## Adjusting the pressure to set the elastic constant C13 of CdSe (wurtzite)

The question was at which pressure the elastic constant C13 of CdSe (wurtzite) would reach 37.33 GPa, within 1.00 GPa. Calculations with PBEsol in VASP were used to answer it. Calculations could be performed at 0, 2, 4 and 6 GPa, and at these settings alone.

At 4 GPa, the first calculation yielded 57.87 GPa. The value was too high. Since one run alone did not indicate the direction, a second one followed at 0 GPa, giving 38.00 GPa. Since the value was within the tolerance, the search concluded, having required two runs in all.